This section determines the share of In replaced by Ga for which the mean nearest-neighbour distance of InAs (zinc blende) is 2.5148 Å within 0.0080 Å. All runs use SCAN+rVV10 in VASP 6.6.1. Runs are available at 0, 25, 50, 75 and 100 % and at no intermediate or further settings.

Starting at 100 %, the calculated value is 2.4447 Å. The first run used a setting at one end of the available range, and the result was too low. Only settings on one side are therefore left, and 50 % was run next. It gave 2.5098 Å. Since this is close enough to 2.5148 Å, the search is complete.